Solving for the pressure at which WP2 (C2/m) reaches a target lattice parameter b

The target is a lattice parameter b of 3.1507 Å for WP2 (C2/m), within 0.0020 Å. The setting to vary is the pressure. Each run uses PBE in CP2K. Only the following settings can be computed: 0, 1.5, 3, 4.5 and 6 GPa.

A run at 3 GPa comes first. It returns 3.1727 Å. The value so far is too high. We know that pressure usually shortens the lattice parameters. The next setting is therefore 6 GPa. It gives 3.1520 Å. 3.1520 Å is close enough to 3.1507 Å. The search ends at 6 GPa, after two runs.